Goal: an in-plane stress of 12.07 GPa (within 1.00 GPa) for TaC (rock salt), reached by changing the biaxial strain in the (001) plane. Calculations were done with r2SCAN in the unnamed code. Only the settings -1.6, -0.8, +0.8 and +1.6 % were available for the runs.

The first run, at -0.8 %, gave -6.50 GPa. Because more stretching needs more tensile stress and the last result was too low, the next setting followed directly: +1.6 %. Its run gave 11.85 GPa. This was within the tolerance, so the search ended after two runs.